The question is which of 11 films that contain ruthenium has a surface energy of 2.248 J/m², within 0.040 J/m². The surface energy is calculated with PBEsol in GPAW, one candidate at a time.

For each candidate, the mean nearest-neighbour distance is available from earlier calculations:

| candidate | crystal structure | film | mean nearest-neighbour distance (Å) |
|---|---|---|---|
| IrRu(110) | P4/mmm | 9.5 Å | 2.618 |
| NiRu3(110) | Pmmm | 4.3 Å | 2.497 |
| TaAlRu2(110) | P4/mmm | 4.4 Å | 2.557 |
| RuAs2(100) | Pnnm | 5.4 Å | 2.355 |
| Al3Ru2(110) | I4/mmm | 8.7 Å | 2.525 |
| Ru2SiGe(100) | Pmn2_1 | 8.9 Å | 2.397 |
| TiTaRu2(110) | P4/mmm | 4.3 Å | 2.554 |
| Al2CoRu(110) | P4/mmm | 4.1 Å | 2.437 |
| RuWO4(100) | Cmmm | 6.8 Å | 1.886 |
| NiRuSi2(001) | P2_1 | 9.1 Å | 2.357 |
| RuO2(001) | Pa-3 | 4.8 Å | 1.866 |

The choice is guided by a trend seen in earlier results for films that contain ruthenium: a larger mean nearest-neighbour distance mostly goes with a higher surface energy. I began with IrRu(110) and got a surface energy of 3.536 J/m². That is too high, so a crystal with a smaller mean nearest-neighbour distance comes next: RuO2(001), whose mean nearest-neighbour distance is 1.866 Å. It gives 1.693 J/m². To bring the value up, RuWO4(100) is next, as its mean nearest-neighbour distance is larger (1.886 Å). The result is 1.285 J/m². Against expectation, RuWO4(100) lands further from the target, which shows that mean nearest-neighbour distance isn't the only factor. To bring the value up, RuAs2(100) is next, as its mean nearest-neighbour distance is larger (2.355 Å). The result is 2.264 J/m². This crystal matches 2.248 J/m² within tolerance, which ends the search.